### Which of the crystals of space group Imm2 that contain phosphorus has the wanted band gap

I searched 8 crystals of space group Imm2 that contain phosphorus for a band gap of 1.672 eV, allowing 0.020 eV either way, calculating one candidate at a time with HSEsol in the unnamed plane-wave code. All structures come from an earlier relaxation with PBEsol, and I used them as they were.

Each candidate is listed below with its mean atomic mass, known in advance.

```
candidate    mean atomic mass (u)
Ga3Sb2P                     80.61
Al2In3P5                    55.33
AlGa2SbP2                   58.36
Ga3As2P                     65.00
Al3In2As3P2                 59.73
GaIn2P3                     65.38
Al3In2P5                    46.55
Al3In2As4P                  64.12
```

I chose candidates using a trend from earlier results for crystals of space group Imm2 that contain phosphorus. Within this group, a higher mean atomic mass is mostly accompanied by a smaller band gap.

First I calculated Ga3As2P and got 1.716 eV. Since the result was too high, the next candidate needed a higher mean atomic mass. I chose GaIn2P3, with 65.38 u, and got 1.671 eV. That matches the target of 1.672 eV within the tolerance, which makes this crystal the one sought. The search took two runs.